Which of the crystals of space group Pmm2 has the wanted longitudinal speed of sound

Target: a longitudinal speed of sound of 4.037 km/s, give or take 0.100 km/s. Candidates: 10 crystals of space group Pmm2. Method: SevenNet-0 in SevenNet 0.13.0, one crystal per run.

For every candidate, the mean nearest-neighbour distance is available from earlier calculations. They are listed below.

| candidate | mean nearest-neighbour distance (Å) |
|---|---|
| ZnCd2TeSeS | 2.585 |
| BaSrHfTiO6 | 2.132 |
| PdPtTeSe | 2.505 |
| Fe2CoNi2Pt3 | 2.554 |
| KLaZr2O6 | 2.203 |
| RuW2MoC4 | 2.175 |
| CaTi2PbO6 | 1.973 |
| WMoSiN | 2.293 |
| TiMoN2 | 2.151 |
| MnCoNiPd | 2.482 |

The choice is guided by earlier results for crystals of space group Pmm2, in which a larger mean nearest-neighbour distance mostly meant a lower longitudinal speed of sound. We start with BaSrHfTiO6, which gives 6.080 km/s. Too high. So next a crystal with a larger mean nearest-neighbour distance: MnCoNiPd, whose mean nearest-neighbour distance is 2.482 Å. It gives 4.103 km/s. This is the crystal that was sought, with a value matching 4.037 km/s.